**Locating a given minimum optical phonon frequency among crystals that contain aluminium**

Among 14 crystals that contain aluminium, a crystal with a minimum optical phonon frequency of 140.74 cm⁻¹, to within 6.00 cm⁻¹, was sought. Candidates were calculated one after another with AM05, using SIESTA.

Previously calculated values of the volume per atom for the candidates were as follows.

```
candidate              volume per atom (Å³)
Sc2AlN3 (P-3m1)                      10.249
Ba2TaAlO6 (Fm-3m)                    12.659
BaAlSi (P-6m2)                       27.012
SrAl4 (I4/mmm)                       21.675
AlGaIn2Sb4 (P-42m)                   32.297
AlGaInAs3 (P3m1)                     24.941
AlGaInSb3 (P3m1)                     31.257
AlIn2SbAs2 (Imm2)                    28.970
YAlN2 (R-3m)                         11.362
LiAlSn (half-Heusler)                21.982
Al2NiRh (Heusler)                    12.623
NbAlO4 (Pnc2)                        10.134
BaAl4 (I4/mmm)                       22.860
CaAl2 (I4/mmm)                       21.444
```

For crystals that contain aluminium, previous results indicated that the volume per atom and the minimum optical phonon frequency mostly moved in opposite directions, those with a larger volume per atom having a lower minimum optical phonon frequency. This informed the selection.

AlGaInAs3 was calculated first, and its minimum optical phonon frequency was found to be 44.88 cm⁻¹. Being too low, the result led to the choice of Ba2TaAlO6, a crystal with a smaller volume per atom of 12.659 Å³, which yielded 138.69 cm⁻¹. This result identified the crystal that had been sought, after two runs.